Which of 10 crystals of two elements has a density of 3.461 g/cm³, within 0.100 g/cm³? The density is calculated with PET-MAD-S 1.6+D3(BJ) in UPET 0.3.1, one candidate at a time.

Each candidate is listed with its known mean atomic mass:

| candidate | structure | mean atomic mass (u) |
|---|---|---|
| CsBr | CsCl type | 106.41 |
| BTe | R-3m | 69.20 |
| As2S3 | P2_1/c | 49.20 |
| ZnTe | P6_3mc | 96.49 |
| ZnSe | P4/nmm | 72.18 |
| SnC | P6_3mc | 65.36 |
| GaP | zinc blende | 50.35 |
| SrSe | rock salt | 83.30 |
| CrO3 | Ama2 | 25.00 |
| HgS | zinc blende | 116.33 |

Among crystals of two elements, those with a higher mean atomic mass have mostly had a higher density in earlier results, and the search uses this. BTe is calculated first and gives 5.692 g/cm³. Too high. Next is a crystal with a lower mean atomic mass: As2S3, at 49.20 u. It gives 3.450 g/cm³. This is within the tolerance, and the search stops at this crystal after two runs.